SiO2 (C222_1): the biaxial strain in the (001) plane that gives a minimum direct gap of 7.221 eV within 0.010 eV is sought. Each run uses HSE06 in the unnamed plane-wave code. Before this step, each structure was relaxed with PBE. Only -2, -1, 0, +1 and +2 % are open for calculation.

The first calculation, at 0 %, returns 7.312 eV. The value is above target. To find the direction, a second run at -1 % gives 7.362 eV.

A straight line through the last two runs reaches the target near +1.8 %. Nearest available setting +2 % gives 7.216 eV. Close enough to the target of 7.221 eV. Search finished.